Question: at which strain along [010] under uniaxial stress does the uniaxial stress of ZrHf3N4 (C2/m) reach 8.4 GPa, within 1.0 GPa? Calculations with PET-OMat-S in UPET 0.3.1 are used to answer it. Runs are available only at -3, -1.5, +1.5 and +3 %.

At +1.5 %, the starting point, the result is 4.6 GPa. So far the value is too low, and more stretching needs more tensile stress. On that basis +3 % is next. Outcome: 9.0 GPa. Since this is within tolerance, the search ends after two runs.